## Which of the crystals of three elements has the wanted band gap

Using PBE0@PBE in GPAW 26.7.0, we calculate the band gap of 12 crystals of three elements one at a time until one reaches 6.269 eV, within 0.200 eV. All structures had been relaxed with PBE before the properties were calculated with a different method.

The table below gives the mean atomic mass of each candidate, which is already known.

```
candidate,mean atomic mass (u)
LiNbO3 (C2/c),29.6
SrMg2Bi2 (P-3m1),110.8
AlGa2P3 (Imm2),43.2
LiAlO2 (R-3m),16.5
Pb5SeS4 (C2/m),124.3
GeSnO3 (cubic perovskite),47.9
LiAg3Br4 (C2/m),81.3
ZrHfO4 (P2_1),55.6
Al2CdTe4 (I-4),96.7
Cd4Te3S (P-43m),108.1
Cs2SnCl6 (Fm-3m),66.4
YAl3N4 (Cmmm),28.2
```

Within crystals of three elements, those with a higher mean atomic mass have in earlier results mostly shown a smaller band gap, so the mean atomic mass serves as a guide when choosing among the candidates.

Beginning with GeSnO3, we find a band gap of 3.902 eV. That is too low, so the next candidate should have a lower mean atomic mass: LiAlO2, with 16.5 u, which gives 8.731 eV. Taking the last two results as points on a straight line places the target at a mean atomic mass near 32.5 u. With 29.6 u, LiNbO3 is the nearest remaining candidate. It gives 6.306 eV. The search is thus finished after three runs, since this crystal is the one we set out to find.